Among 12 crystals that contain phosphorus, one with a band gap of 0.42 eV, within 0.02 eV, is wanted. The calculations are done with AM05 in VASP, candidate by candidate. Note the two steps: the structures were relaxed with r2SCAN, and the properties were calculated afterwards with a different method.

We already have the mean atomic mass for all candidates, as listed below.

| candidate | structure | mean atomic mass (u) |
|---|---|---|
| Ga5AsP3N | Imm2 | 53.0 |
| GaIn5P6 | P3m1 | 69.1 |
| Na2Mg2SbP | Cm | 41.2 |
| Y2HgP2Br2 | R3m | 85.7 |
| AlB3PN3 | Cm | 16.6 |
| Y2CdP2Br2 | R3m | 73.1 |
| GaIn3Sb2P2 | R3m | 90.0 |
| Y2ZnP2Br2 | R3m | 66.4 |
| Al5SbAs3P | R3m | 51.2 |
| GaIn4Bi2P3 | Imm2 | 104.0 |
| TaWMo2P4 | Pmm2 | 85.1 |
| AlBiAsP | R3m | 85.5 |

In earlier results for crystals that contain phosphorus, the mean atomic mass and the band gap mostly move in opposite directions, so a higher mean atomic mass points to a smaller band gap. This guides the choice.

For Y2ZnP2Br2, the first candidate, the calculated band gap is 0.15 eV. Since the result is below the target, we look for a lower mean atomic mass. Na2Mg2SbP, at 41.2 u, gives 0.41 eV. This crystal is the one we were looking for, so the search ends after two runs.